The task is to find, among 9 crystals of space group Pm, a crystal whose minimum direct gap is 0.66 eV within 0.03 eV. Calculations with TASK in GPAW 26.7.0 treat one candidate after another. A relaxation with rev-vdW-DF2 preceded these calculations and fixed the structures. Each candidate's mean atomic mass is already available, as listed here.

| candidate | mean atomic mass (u) |
|---|---|
| Ge4TeSe2S | 76.02 |
| Ge4Se3S | 69.94 |
| Sn3Pb5TeSe7 | 129.53 |
| Mo4Te7S | 109.09 |
| Ge2Sn2TeSeS2 | 81.67 |
| Ge5Sn3TeSe7 | 87.48 |
| Ge2Sn2TeSe3 | 93.40 |
| GeSnTeSe | 99.48 |
| Zn5Sn3TeSe7 | 85.21 |

Among crystals of space group Pm, a higher mean atomic mass has mostly gone with a smaller minimum direct gap in earlier results, and the search uses this.

First comes Zn5Sn3TeSe7, whose minimum direct gap is 2.52 eV.

Since the value exceeds the target, Sn3Pb5TeSe7 follows, with a higher mean atomic mass of 129.53 u. It yields 0.66 eV.

This result lies within the tolerance, which identifies the crystal being searched for.